This search looked for the strain along [010] under uniaxial stress at which GaInN2 (Pmn2_1) had a density of 6.348 g/cm³, within 0.005 g/cm³. All runs used PBE in VASP. Calculations were possible only at -2, -1, 0, +1 and +2 %, so the search was restricted to these settings.

At 0 %, the first calculation gave 6.398 g/cm³.

Because stretching a crystal usually lowers its density, a value that was too high pointed towards +2 %. The run at +2 % gave 6.345 g/cm³.

This was within the tolerance, and the search ended there.

By interpolating between the runs, we estimated that exactly 6.348 g/cm³ lay at about +1.89 %.